**Tuning SnS (Pnma) to a chosen mean nearest-neighbour distance by varying the biaxial strain in the (010) plane**

We want to find the biaxial strain in the (010) plane that brings the mean nearest-neighbour distance of SnS (Pnma) to 2.6257 Å, give or take 0.0009 Å, using MACE-MPA-0 in MACE 0.3.16. Runs can be done at -3.6, -2.4, -1.2 and 0 %, but not at any setting in between or beyond.

The first run, at 0 %, gives 2.6439 Å. So far the value is too high. Since stretching a crystal usually moves its atoms apart, the next setting to try is -1.2 %, which gives 2.6395 Å. The last step went the right way but not far enough, so the next run is at -3.6 %, further on. It gives 2.6258 Å. That meets the target of 2.6257 Å. The search is complete after three runs.